Target: a lattice parameter c of 6.87 Å for Zn2TeSe (P3m1), within 0.01 Å. Setting varied: share of Zn replaced by Al. Method: PET-OMAD-S in UPET. Values are available at 0, 5.56, 12.5 and 25 %. Other settings have no entries.

Run 1 is at 12.5 %. The result is 6.85 Å. This is too low. One run does not show which way to go, so a second run is made at 25 %. It gives 6.87 Å. This is close enough to 6.87 Å. The search is complete.